Finding the biaxial strain in its plane at which BiSbSe3 (single layer) reaches a target band gap

This section determines which biaxial strain in its plane brings the band gap of BiSbSe3 (single layer) to 0.66 eV within 0.01 eV, using PBE in FLEUR. Calculations are available only at -1.2, 0, +1.2 and +2.4 %.

The initial run is made at -1.2 % and gives 0.76 eV.
A value that is too high at the extreme setting of the range leaves only one direction open. The search continued with +1.2 % and obtained 0.57 eV.
A straight line through the previous two results crosses the target at about +0.1 %. Taking the nearest available setting, 0 %, yields 0.66 eV.
This lies within the tolerance, and the search ends after three runs.

Every run mentioned above appears in the following table, ordered as the runs were carried out.

| strain (%) | band gap (eV) |
|---|---|
| -1.2 | 0.76 |
| 1.2 | 0.57 |
| 0 | 0.66 |